The density of crystals that contain nickel and the search for a match

Which of 10 crystals that contain nickel has a density of 7.09 g/cm³, within 0.10 g/cm³? We calculate the density for one candidate at a time, with SevenNet-l3i5 in SevenNet.

The mean atomic mass of every candidate is already known. The table lists it.

| candidate | mean atomic mass (u) |
|---|---|
| NiSi (CsCl type) | 43.39 |
| Co2Ni2SiGe3 (Pm) | 60.15 |
| La4Ni3O10 (I4/mmm) | 52.45 |
| Ni3Sn (Fm-3m) | 73.70 |
| Co4NiGe10 (I4/mmm) | 68.05 |
| Co2NiCu3 (P4/mmm) | 61.20 |
| Ni3RuSi8 (P4/mmm) | 41.82 |
| La2HfNiO6 (P4/mmm) | 61.10 |
| NiCu3 (Pmmm) | 62.33 |
| InNiAu (P6_3/mmc) | 123.49 |

Among crystals that contain nickel, a higher mean atomic mass mostly goes with a higher density, according to earlier results. The search uses this to pick the next candidate.

For Co2Ni2SiGe3, the first candidate, the density is 7.66 g/cm³. To bring the value down, we need a lower mean atomic mass. La4Ni3O10 has 52.45 u and gives 7.03 g/cm³. So the search has found its crystal. It took two runs.